Finding the strain along [100] under uniaxial stress that gives GeSnO4 (Cmmm) a chosen mean nearest-neighbour distance

For GeSnO4 (Cmmm), the mean nearest-neighbour distance depends on strain along [100] under uniaxial stress. Which value gives 1.921 Å, within 0.001 Å? Rigid-ion Morse calculations in LAMMPS 22 Jul 2025 decide. Each run must use one of the listed settings. These are -0.8, 0, +0.8 and +1.6 %.

The search begins at 0 %, with a result of 1.914 Å.
Here the result is too low. It is known that stretching a crystal usually moves its atoms apart. Following this, we try +1.6 %. It yields 1.928 Å.
The linear estimate from the last two runs is +0.80 %. Nearest to that is +0.8 %, which gives 1.921 Å.
Close enough. The target of 1.921 Å is reached, and the search ends after three runs.